Tuning the density of FeRuSb2O6 (Cm) by strain along [100] under uniaxial stress

This brief looks for the strain along [100] under uniaxial stress at which FeRuSb2O6 (Cm) has a density of 6.187 g/cm³, to within 0.008 g/cm³. The calculations use r2SCAN and are run with VASP 6.6.1. For reference, the available settings are -4.5, -3, -1.5 and 0 %, and no others.

A first run is made at 0 %. The result is 6.168 g/cm³.

It is known that stretching a crystal usually lowers its density. With the current value too low, the next setting to try is -1.5 %, which yields 6.208 g/cm³. The search stops here with no setting found. The target of 6.187 g/cm³ falls between the results for the neighbouring settings -1.5 % and 0 %, but both miss the tolerance. The closest result is 6.168 g/cm³, for 0 %. Between them, a straight line reaches the target at about -0.7 %.